Screening crystals that contain boron by effective electron mass

From 10 crystals that contain boron, find one with an effective electron mass of 0.262 mₑ, to within 0.020 mₑ. Candidates are calculated singly with PBE in GPAW.

Given data: the band gap of every candidate, taken from earlier calculations.

```
candidate	structure	band gap (eV)
Ta3B3N8	Pm	0.868
GaBP2	P3m1	0.321
B8Bi3SbAs4	I-4m2	0.539
AlInBAs2P	C222_1	0.502
Al6GaInB4As12	P1	0.473
Al2GaB3As6	Cm	0.321
B3P2N	Imm2	0.709
ZrCdB2O6	R-3	3.837
AlBSbAs	P3m1	0.587
AlB6Sb7	R3	0.756
```

For crystals that contain boron, earlier results suggest that a larger band gap mostly comes with a larger effective electron mass. The candidates are picked with this in mind.

For AlB6Sb7, the first candidate, the calculation gives 0.349 mₑ.

Above the target: a smaller band gap is needed, and Al6GaInB4As12, at 0.473 eV, gives 0.120 mₑ.

Next comes B3P2N, whose band gap of 0.709 eV is nearest to 0.648 eV, where a straight line through the last two results reaches the target. It gives 0.402 mₑ.

From the last two results, a linear estimate points to a band gap of about 0.592 eV. Of the remaining crystals, AlBSbAs, at 0.587 eV, is nearest. It gives 0.256 mₑ.

That matches the target of 0.262 mₑ, and the search stops after four runs.